# Pressure as a means of setting the change in volume per atom of In2Pt (antifluorite)

The question addressed here is what pressure gives In2Pt (antifluorite) a change in volume per atom of −3.05 %, allowing a deviation of 0.10 %. It is answered by calculations with SevenNet-0 in SevenNet. Runs can be carried out at 1, 2, 3 and 4 GPa and at no other settings.

The first run, at 1 GPa, gives −1.09 %. With the first run at the outermost setting and its value too high, only settings on the opposite side are left to consider. The next run, at 2 GPa, gives −2.12 %. A linear estimate from the last two results places the target near 2.9 GPa, so the next run is made at 3 GPa, yielding −3.10 %. This agrees with the target of −3.05 % within the tolerance, and the search ends after three runs.